At which biaxial strain in the (0001) plane does the density of Ru (hcp) reach 12.05 g/cm³, to within 0.02 g/cm³? Calculations with optB86b-vdW in VASP can answer that. The calculations can only be run at a fixed set of settings: 0, +0.75, +1.5 and +2.25 %.

The search opens at 0 %, with a result of 12.45 g/cm³.

It is well established that stretching a crystal usually lowers its density. Given that the current value is too high, +1.5 % is the natural next choice, and it yields 12.19 g/cm³.

A straight line through the last two runs reaches the target at about +2.31 %. The nearest available setting is +2.25 %, which gives 12.06 g/cm³.

That meets the target within the tolerance, so no further runs are needed.